**Screening of films with (010) faces that contain selenium with respect to ionisation energy**

The aim was to find which of 10 films with (010) faces that contain selenium has an ionisation energy of 5.609 eV to within 0.060 eV. Candidates were calculated one after another with GPAW 26.7.0 at the PBEsol level.

For each candidate, the mean nearest-neighbour distance obtained in earlier calculations is summarized in the table below.

```
candidate         crystal structure                     film  mean nearest-neighbour distance (Å)
Zn2BeSeS2(010)                 Imm2                   11.1 Å                               2.1809
Hg6Te5Se(010)                    Cm                    6.8 Å                               2.7277
Cd3Se2S(010)                   Imm2                    6.4 Å                               2.5332
Na3AlGeSe(010)                 Ima2                   20.6 Å                               2.7510
Cd5HgTe3Se3(010)                 Cm                   20.0 Å                               2.6566
Zn2SeS(010)                      Cm                    9.7 Å                               2.3167
Li2Ga2Se3S(010)                  Cm                    9.8 Å                               2.3536
CdHg2Te2Se(010)                   –  14 Å, Se at the surface                               2.7108
Sn3Te2Se(010)                  C2/m                   13.1 Å                               2.8851
CsGaSe3(010)                 P2_1/c                   19.2 Å                               2.6327
```

Candidates were selected with the help of earlier results for films with (010) faces that contain selenium, which show that a larger mean nearest-neighbour distance mostly coincides with a lower ionisation energy.

Initially, CsGaSe3(010) was calculated, and its ionisation energy was found to be 4.316 eV. The value being below the target, the next candidate was Li2Ga2Se3S(010), which has a smaller mean nearest-neighbour distance (2.3536 Å). It gave 5.456 eV. Fitting a straight line to the last two results pointed to a mean nearest-neighbour distance of about 2.3161 Å. Next was Zn2SeS(010), with 2.3167 Å, the nearest available. Result: 5.882 eV. The search did not yield the wanted crystal. According to the rule followed and the results collected, its mean nearest-neighbour distance should lie between 2.3167 Å and 2.3536 Å. No candidate that remains untried has a mean nearest-neighbour distance in this interval. The closest result was obtained for Li2Ga2Se3S(010), for which 5.456 eV was computed.